# Finding the pressure that gives Cd2SeS (P3m1) the wanted density

Here the target is a density of 5.288 g/cm³ for Cd2SeS (P3m1), within 0.009 g/cm³, and the quantity we vary is the pressure. Calculations are done with PBEsol in VASP 6.6.1. Keep in mind that calculations are available only at 0, 0.5, 1, 1.5 and 2 GPa, so the answer has to be one of these settings.

The calculation at 1 GPa comes out at 5.354 g/cm³. So far the result is too high. Recall that pressure raises the density. Following that, we try 0.5 GPa next and obtain 5.310 g/cm³. Continuing in the same direction to 0 GPa, we find 5.265 g/cm³. The search ends without a match. The neighbouring settings 0 GPa and 0.5 GPa give results on either side of 5.288 g/cm³, and both fall outside the tolerance. Of the two, 0.5 GPa comes closest, at 5.310 g/cm³. Interpolating linearly between them puts the target at about 0.26 GPa.